### Ti2AlC (P6_3/mmc): change in volume per atom against pressure

At what pressure does the change in volume per atom of Ti2AlC (P6_3/mmc) equal -4.09 % to within 0.30 %? This is determined by PET-OMat-S calculations in UPET. Runs can be performed at 3, 6, 9 and 12 GPa, and at no other setting.

Run 1: at 3 GPa, result -2.12 %. With 9 GPa, the next run gives -5.82 %. This setting was chosen because the first run, made at the outermost available setting, gave a value above the target, which leaves settings on one side only. A straight line through the two most recent runs puts the target at roughly 6.2 GPa. The next run uses 6 GPa, the closest possible setting, and yields -4.06 %. The deviation from -4.09 % is within the tolerance. The search is complete after three runs.